Which of the crystals of space group P4_2/mmc has the wanted elastic constant C12

One candidate at a time, r2SCAN runs in VASP look for a crystal among 10 crystals of space group P4_2/mmc with an elastic constant C12 of 50.96 GPa, within 3.00 GPa.

The table lists the mean nearest-neighbour distance of each candidate, as known from earlier calculations.

```json
[
  {"candidate": "PdO", "mean nearest-neighbour distance (Å)": 2.034},
  {"candidate": "AgO", "mean nearest-neighbour distance (Å)": 2.131},
  {"candidate": "PbO", "mean nearest-neighbour distance (Å)": 2.387},
  {"candidate": "NiO", "mean nearest-neighbour distance (Å)": 1.869},
  {"candidate": "PtS", "mean nearest-neighbour distance (Å)": 2.322},
  {"candidate": "NiS", "mean nearest-neighbour distance (Å)": 2.187},
  {"candidate": "SnSe", "mean nearest-neighbour distance (Å)": 2.808},
  {"candidate": "PdSe", "mean nearest-neighbour distance (Å)": 2.450},
  {"candidate": "NiSe", "mean nearest-neighbour distance (Å)": 2.313},
  {"candidate": "PbS", "mean nearest-neighbour distance (Å)": 2.832}
]
```

For crystals of space group P4_2/mmc, earlier results suggest that the elastic constant C12 is mostly lower where the mean nearest-neighbour distance is larger, so the choice follows the mean nearest-neighbour distance.

1. The first candidate, PbO, gives 16.48 GPa.
2. The result is too low. Next comes PdO, whose mean nearest-neighbour distance is smaller (2.034 Å). It gives 99.09 GPa.
3. From the last two results, a straight line points to a mean nearest-neighbour distance near 2.240 Å. NiS is nearest among those left, with 2.187 Å, and gives 31.14 GPa.
4. A straight line through the last two results puts the target at a mean nearest-neighbour distance of about 2.142 Å. Of those left, AgO comes nearest (2.131 Å) and gives 84.32 GPa.

Outcome: none. By the search rule and the results so far, the mean nearest-neighbour distance should lie between 2.131 Å and 2.187 Å. No remaining candidate has a mean nearest-neighbour distance in that interval. The nearest value came from NiS (31.14 GPa).